## Which of the crystals with the cubic Laves structure has the wanted shear modulus?

We search 13 crystals with the cubic Laves structure for a shear modulus of 35.21 GPa, within 3.00 GPa, using PET-MAD-S 1.6 calculations in UPET, one candidate after another.

Known from earlier calculations, the mean nearest-neighbour distance of each candidate is given in the following table.

| candidate | mean nearest-neighbour distance (Å) |
|---|---|
| Ru2W | 2.6411 |
| LaRh2 | 2.8667 |
| Au2Bi | 3.0055 |
| MgAg2 | 2.8981 |
| V2W | 2.5982 |
| BaPt2 | 2.9884 |
| ZrAl2 | 2.7958 |
| Au2Pb | 3.0144 |
| TaV2 | 2.6546 |
| NaAu2 | 2.9421 |
| ZrV2 | 2.7585 |
| NbZn2 | 2.6478 |
| CdPd2 | 2.7815 |

Among crystals with the cubic Laves structure, earlier results show that a larger mean nearest-neighbour distance mostly goes with a lower shear modulus. We use this to choose the next candidate.

The search begins with Au2Pb, whose shear modulus is 12.24 GPa. That is too low, so the next candidate should have a smaller mean nearest-neighbour distance: MgAg2, with 2.8981 Å. It gives 23.76 GPa. Next, a linear estimate from the last two results gives a mean nearest-neighbour distance of about 2.7825 Å, so CdPd2 (2.7815 Å) is calculated. It gives 27.34 GPa. With the value below the target, ZrV2 is chosen for its smaller mean nearest-neighbour distance of 2.7585 Å. It yields 29.88 GPa. The result is too low, so the search moves to a smaller mean nearest-neighbour distance. For TaV2, with 2.6546 Å, the value is 78.61 GPa. No untried candidate has a mean nearest-neighbour distance between 2.6546 Å and 2.7585 Å, which is where the results so far and the search rule place the wanted crystal. With that, the search is over after five runs. The nearest value came from ZrV2: 29.88 GPa.